### Screening crystals that contain aluminium by formation energy

Which of 11 crystals that contain aluminium has a formation energy of -0.33 eV/atom, within 0.01 eV/atom? Candidates are calculated one at a time with PET-OMat-S using UPET.

Previously calculated values of the mean nearest-neighbour distance are shown below. Each row is one candidate.

| candidate | mean nearest-neighbour distance (Å) |
|---|---|
| TiAl (WC type) | 2.851 |
| Ti3TaAl6Ni2 (P2/m) | 2.582 |
| AlInBi2 (R-3m) | 3.028 |
| Al8CoNi5Cu2 (Cmmm) | 2.503 |
| Al4FeOs (Pmc2_1) | 2.541 |
| Al3Ga3In2N8 (Pm) | 1.951 |
| MnAl2Pt4Ir (R-3m) | 2.578 |
| AlGa2In3Te4S4 (Pm) | 2.590 |
| Ta4AlGeC2 (P-6m2) | 2.341 |
| Al4Ga4P3N5 (I-42m) | 2.050 |
| AlGaAu (half-Heusler) | 2.647 |

Candidates are chosen with one trend in mind. In earlier results for crystals that contain aluminium, those with a larger mean nearest-neighbour distance mostly show a higher formation energy.

For Ti3TaAl6Ni2, the first candidate, the formation energy is -0.43 eV/atom.

The value falls short of the target. The search moves to a larger mean nearest-neighbour distance. AlGaAu has 2.647 Å and gives -0.33 eV/atom.

This matches the target of -0.33 eV/atom within the tolerance. The search ends with this crystal.